### Finding a target effective electron mass among crystals of space group Cm

The goal is a crystal with an effective electron mass of 0.104 mₑ. A deviation of up to 0.010 mₑ is accepted. There are 14 crystals of space group Cm to choose from. We calculate them one by one with r2SCAN in the unnamed code. Earlier calculations provide the band gap for each candidate, as listed in the table.

```
candidate     band gap (eV)
CuAg2Se3C3N3           2.03
CaMg2ZnCd2S6           2.64
Ga3InN4                1.39
ZnBe2CdSe4             2.41
AlGa3P2N2              0.72
Ga4Te2Se3S             2.08
Cd6Te3Se2S             0.95
MgHg5S6                0.37
Zn3Cd2Te3Se2           1.20
Zn2CdTe2S              1.19
Zn3Al2SnO8             2.35
Sc2AlIn3N6             1.59
Y2ScInN4               1.36
Sc2TiSiO7              4.58
```

Earlier work on crystals of space group Cm shows a trend. A larger band gap mostly comes with a larger effective electron mass. The next candidate is chosen with this in mind.

The first candidate is Zn2CdTe2S. Its effective electron mass comes out at 0.126 mₑ. This is too high. So a crystal with a smaller band gap is next: Cd6Te3Se2S, with a band gap of 0.95 eV. It gives 0.100 mₑ. The crystal matches the target within the tolerance. The search ends.